## Finding the pressure that gives La4SeS3O4 (Cm) a target lattice parameter c

We look for the pressure that brings the lattice parameter c of La4SeS3O4 (Cm) to 5.8644 Å, with a tolerance of 0.0050 Å. Each run uses PBEsol in VASP 6.6.1. Only the settings 0, 2, 4 and 6 GPa are available for runs.

You start at 0 GPa and obtain 5.8972 Å.

The current value is too high. From physics we know that pressure usually shortens the lattice parameters, so 4 GPa is the sensible next choice. It yields 5.8316 Å.

Drawing a straight line through the last two results puts the target near 2.0 GPa. The run at 2 GPa, the nearest setting, gives 5.8630 Å.

The value is within the tolerance, and the search ends after three runs.

The following table gathers the runs described above, in the order in which they ran.

```
pressure (GPa)	c (Å)
0	5.8972
4	5.8316
2	5.8630
```